The strain along [11-20] under uniaxial stress is sought at which the Fermi velocity of NbN (NiAs type) comes to 4.285 ×10⁵ m/s, to within 0.006 ×10⁵ m/s. Runs use optPBE-vdW with VASP. Calculations are available only at -1.5, 0, +1.5 and +3 %.

A first calculation at 0 % yields 4.301 ×10⁵ m/s. This is too high, and one run does not show which way to go, so a second run is made at +1.5 %. It gives 4.345 ×10⁵ m/s. The last step went the wrong way, so −1.5 %, on the other side, is next. It gives 4.285 ×10⁵ m/s. The result meets the target of 4.285 ×10⁵ m/s within the tolerance. The search is complete.

The runs described above appear in the following table in order of execution.

| strain (%) | mean Fermi velocity (×10⁵ m/s) |
|---|---|
| 0 | 4.301 |
| 1.5 | 4.345 |
| −1.5 | 4.285 |